## Search among crystals of space group P2 for a target maximum zone-centre phonon frequency without LO shift

The aim is to find, among 11 crystals of space group P2, one with a maximum zone-centre phonon frequency without LO shift of 532 cm⁻¹ within 30 cm⁻¹. Candidates are calculated one at a time with SevenNet-l3i5 in SevenNet.

Earlier calculations give the mean nearest-neighbour distance of each candidate, listed below.

```
candidate,mean nearest-neighbour distance (Å)
HfSiGeO6,1.7026
ZnCd5SeS5,2.4994
NbVWSi6,2.5227
CrCo2WO8,1.8819
HfSi2GeO8,1.8267
LaScTa2O8,1.9923
SiGePbS6,2.2252
LuScTa2O8,1.9764
SnSiO4,1.7224
Li6BiAsO8,1.9852
Co2ReWO8,1.9086
```

Within crystals of space group P2, earlier data show that crystals with a larger mean nearest-neighbour distance mostly have a lower maximum zone-centre phonon frequency without LO shift. This is used to direct the search.

The calculation for HfSiGeO6, the first candidate, gives a maximum zone-centre phonon frequency without LO shift of 1055 cm⁻¹. Since the result is too high, SiGePbS6 is chosen next for its larger mean nearest-neighbour distance of 2.2252 Å. The result is 512 cm⁻¹. This lies within the tolerance of the target, and the crystal is the one looked for. The search ends after two runs.